**A survey of crystals of space group Imm2 for a prescribed shear modulus**

The aim here is to identify, among 11 crystals of space group Imm2, a crystal whose shear modulus equals 43.3 GPa within 1.0 GPa. Candidates are calculated one after another with PBE in VASP 6.6.1. Previous calculations supply the following values of the mean nearest-neighbour distance for the candidates.

| candidate | mean nearest-neighbour distance (Å) |
|---|---|
| AlGa2Sb3 | 2.6906 |
| Al3SbAs2 | 2.5152 |
| AlGa2As3 | 2.4834 |
| Al3SbP2 | 2.4309 |
| Al2Ga2InSb5 | 2.7082 |
| MgCd2Se2S | 2.5551 |
| AlGa2As2P | 2.4230 |
| Cd3Te2Se | 2.7500 |
| AlGa2P3 | 2.3819 |
| Ga2In3As2P3 | 2.5236 |
| AlGa2N3 | 1.9236 |

Previous results for crystals of space group Imm2 indicate that the shear modulus is mostly lower where the mean nearest-neighbour distance is larger. This relation informs the selection.

The first calculation, for Al2Ga2InSb5, gives a shear modulus of 26.9 GPa. Being too low, this value points to a crystal with a smaller mean nearest-neighbour distance. MgCd2Se2S, with 2.5551 Å, is calculated next and gives 16.2 GPa. Contrary to the rule of thumb, the calculation for MgCd2Se2S moves the result away from the target, so factors other than the mean nearest-neighbour distance must play a part. The search continues. Since the value falls short of the target, the next candidate should have a smaller mean nearest-neighbour distance. The choice falls on AlGa2As2P (2.4230 Å), which gives 43.3 GPa. Accordingly, this is the crystal that was looked for, and no further candidates need be examined.